Among 9 crystals with the zinc-blende structure, we seek one whose Young's modulus is 41.76 GPa, to within 3.00 GPa. Runs in the unnamed plane-wave code with PBEsol give the Young's modulus candidate by candidate. Earlier calculations supply the mean nearest-neighbour distances listed here for all candidates.

| candidate | mean nearest-neighbour distance (Å) |
|---|---|
| CdSe | 2.6336 |
| InP | 2.5453 |
| HgTe | 2.8191 |
| CuSe | 2.3380 |
| CuO | 1.9266 |
| CuS | 2.2186 |
| SiC | 1.8866 |
| ZnO | 1.9696 |
| CuTe | 2.5057 |

For crystals with the zinc-blende structure, earlier results link a larger mean nearest-neighbour distance to a lower Young's modulus in most cases. The search uses this to pick candidates.

The first candidate is SiC, with a Young's modulus of 437.49 GPa. The value is too high. Next comes HgTe, with a larger mean nearest-neighbour distance of 2.8191 Å, and it gives 37.97 GPa. The value is too low. Next comes CdSe, with a smaller mean nearest-neighbour distance of 2.6336 Å, and it gives 42.18 GPa. The result matches the target of 41.76 GPa within the tolerance. This is the crystal the search looks for.